Which of these 9 crystals that contain lanthanum reaches a formation energy of −0.5543 eV/atom? A miss of up to 0.0900 eV/atom is allowed. We compute the formation energy of one candidate after another, using PBE in CP2K 2026.2. For each candidate we already have the mean atomic mass:

| candidate | mean atomic mass (u) |
|---|---|
| LaAlNi (P-62m) | 74.9 |
| La2PtSnO6 (R-3) | 68.8 |
| LaScIn2O6 (P-6m2) | 51.0 |
| RbKLa2S4 (C2/m) | 66.3 |
| LaNi2PbS6 (Fm-3m) | 65.6 |
| La2TiPbO6 (I4/m) | 62.9 |
| LaFeO3 (R3m) | 48.6 |
| La2AlGaO6 (R-3) | 47.1 |
| La2ZrPbO6 (R-3) | 67.2 |

Among crystals that contain lanthanum, a higher mean atomic mass mostly goes with a higher formation energy. We use this to choose the next candidate.

Our first choice is La2ZrPbO6. The calculation gives −2.8366 eV/atom.

This is below the target. Next comes LaAlNi, whose mean atomic mass is higher: 74.9 u. It gives −0.4817 eV/atom.

That matches −0.5543 eV/atom. The search ends after two runs.